Finding the pressure that gives In5Bi3 (I4/mcm) the wanted lattice parameter a

We searched for the pressure that brings the lattice parameter a of In5Bi3 (I4/mcm) to 8.35 Å within 0.01 Å, calculating each setting with PBE in VASP 6.6.1. The available runs are restricted to 0, 1, 2 and 4 GPa, and intermediate settings were not computed.

We started at 0 GPa, which gives 8.42 Å. The value so far is too high, and since pressure usually shortens the lattice parameters, the next run moved to 1 GPa, which gave 8.40 Å.

A straight line through the last two runs reaches the target at about 3.5 GPa. The nearest available setting is 4 GPa, which gives 8.28 Å. The last two runs, joined by a straight line, suggest roughly 2.3 GPa, and the nearest setting we could use, 2 GPa, yields 8.36 Å. This lies within the tolerance around the target of 8.35 Å, so the search ends after four runs.